This entry records a search for the pressure that brings the lattice parameter a of HfSiO4 (I4_1/amd) to 6.625 Å, with a tolerance of 0.006 Å. Each run uses PBE in GPAW 26.7.0. Results can only be obtained for 0, 3, 6 and 12 GPa.

At 0 GPa, the first calculation gives 6.659 Å. At this stage the result is too high. It is known that pressure usually shortens the lattice parameters, so the search moved to 3 GPa, which gave 6.624 Å. This meets the target within the tolerance, so the search is complete after two runs. An interpolation between the runs puts the point of exactly 6.625 Å at roughly 2.91 GPa.